This search varies the pressure for SiO2 (P4_12_12) until its maximum zone-centre phonon frequency without LO shift comes within 2 cm⁻¹ of 1132 cm⁻¹. Each run uses PBEsol in VASP. Runs are possible only at 0, 4, 8 and 12 GPa.

A run at 0 GPa opens the search with 1185 cm⁻¹. The opening run takes an extreme setting. Its value comes out too high, so only the settings on one side stay in play. Next is 4 GPa, which gives 1139 cm⁻¹. The direction is right, but the step is too short. At 8 GPa, the value becomes 1128 cm⁻¹. No setting reaches 1132 cm⁻¹ within the tolerance. 4 GPa and 8 GPa are neighbours, and their results bracket the target, but neither lies within the tolerance. The closest is 8 GPa, with 1128 cm⁻¹. A straight line between the two results reaches 1132 cm⁻¹ at about 6.5 GPa.